The biaxial strain in the (0001) plane is varied until the density of Se (P3_221) equals 5.161 g/cm³ to within 0.007 g/cm³. Each run is a calculation with vdW-DF-cx in SIESTA. The set of admissible settings is restricted to -1, -0.5, 0, +0.5 and +1 %.

The first run, at 0 %, gives 5.174 g/cm³. At this stage the result is too high. It is known that stretching a crystal usually lowers its density. The search therefore moves to +0.5 %, where the calculated value is 5.141 g/cm³. No available setting reproduces 5.161 g/cm³ within the tolerance. The neighbouring settings 0 % and +0.5 % bracket the target, and the better of them, 0 %, gives 5.174 g/cm³. A straight line through both results reaches the target at approximately +0.20 %.